Sought is a crystal among 14 point defects in crystals that contain tantalum whose change in volume per atom is −0.8 % (within 0.1 %). Candidates are calculated one after the other with PBE+D3(BJ), using VASP.

For reference, distance to the site's neighbours is listed below for all candidates, taken from calculations made earlier.

| candidate | crystal structure | defect | mean distance to neighbours (Å) |
|---|---|---|---|
| TaPt2Se2S4 | P-3m1 | I-doped, cell of 36 atoms | 2.7250 |
| TaNbS4 | P-3m1 | 12.5% Br | 2.6928 |
| TaW3Se8 | P-6m2 | 12.5% P | 2.4149 |
| TaMoSe2S2 | P-6m2 | Fe-doped, cell of 24 atoms | 2.4311 |
| TaS2 | CdI2 type | 11.1% Bi | 2.6589 |
| TaW3SeS7 | P3m1 | 14.3% P | 2.5209 |
| TaMoTe2Se2 | Cm | P-doped, cell of 24 atoms | 2.4241 |
| TaW2MoS8 | P-6m2 | As-doped, cell of 36 atoms | 2.6442 |
| TaWTeS3 | P3m1 | 3.7% N | 2.0427 |
| TaMoSeS3 | P3m1 | Re-doped, cell of 24 atoms | 2.4042 |
| TaMo3Se3S5 | Pm | 10% Cl | 2.4904 |
| TaMoTeS3 | P3m1 | P-doped, cell of 24 atoms | 2.4728 |
| TaMoTe2S2 | P-6m2 | W-doped, cell of 24 atoms | 2.4277 |
| TaSe2 | CdI2 type | 5.56% P, −2.25% biaxial strain in the (0001) plane | 2.4618 |

Previous calculations on point defects in crystals that contain tantalum mostly show a larger change in volume per atom for those with a larger distance to the site's neighbours. The search was guided accordingly. The search is started with TaW3Se8 with 12.5% P. Its change in volume per atom is found to be −1.7 %. Since the value is too low, a larger distance to the site's neighbours is looked for. TaMo3Se3S5 with 10% Cl (2.4904 Å) is chosen and gives 0.1 %. Fitting a straight line to the last two results gives a distance to the site's neighbours of about 2.4527 Å. So TaSe2 with 5.56% P is next, at 2.4618 Å. Its result is −0.9 %. The target of −0.8 % is met by TaSe2 with 5.56% P, with −0.9 %. Three runs were needed.